## Choosing the biaxial strain in the (010) plane for a target strain normal to the plane in Zr2HfTiO8 (C222)

Our goal here: a strain normal to the plane of -3.550 % for Zr2HfTiO8 (C222), within 0.400 %, by choosing the right biaxial strain in the (010) plane. All runs are done with PBEsol in VASP. Calculations are limited to this set: -3, -1.5, +1.5 and +3 %.

Our starting point is -1.5 %, with a result of 2.122 %.

The result so far is too high. Since a crystal that is stretched in a plane usually gets thinner across it, the next run uses +1.5 %, which gives -1.916 %.

Fitting a straight line to the last two points gives about +2.7 %. The closest setting we can use is +3 %, with a result of -3.618 %.

That is close enough to -3.550 %, and the search ends after three runs.

For reference, here are all of the runs in the order they were carried out.

```json
[
  {"strain (%)": -1.5, "normal strain (%)": 2.122},
  {"strain (%)": 1.5, "normal strain (%)": -1.916},
  {"strain (%)": 3, "normal strain (%)": -3.618}
]
```